### Finding the share of In replaced by Ga that gives In2O3 (R-3c) a chosen density

The aim is to find the share of In replaced by Ga that brings the density of In2O3 (R-3c) to 6.366 g/cm³, to within 0.040 g/cm³. Each run is a calculation with PBE in SIESTA. Calculations are available only at 0, 25, 50, 75 and 100 %.

The first run, at 50 %, gives 6.619 g/cm³. That is too high. To find out which way the value moves, a second run is made at 25 %, and it gives 6.711 g/cm³.

Going the other way, the next run is at 75 %, which gives 6.351 g/cm³. That is close enough to the target of 6.366 g/cm³, and the search stops here.